This memo describes a search for the pressure at which TiSnPb2O6 (P4/mmm) has a density of 9.211 g/cm³, with a tolerance of 0.020 g/cm³. The calculations use PBEsol in GPAW 26.7.0. Only the following settings can be evaluated: 0, 3, 6 and 9 GPa.

A first calculation at 6 GPa yields 9.082 g/cm³. With the result too low, the next setting is chosen on the side indicated by physics: pressure raises the density. The run at 9 GPa returns 9.213 g/cm³. The result is close enough to the target, and the search stops after two runs. If interpolated between the runs, exactly 9.211 g/cm³ would correspond to approximately 8.95 GPa.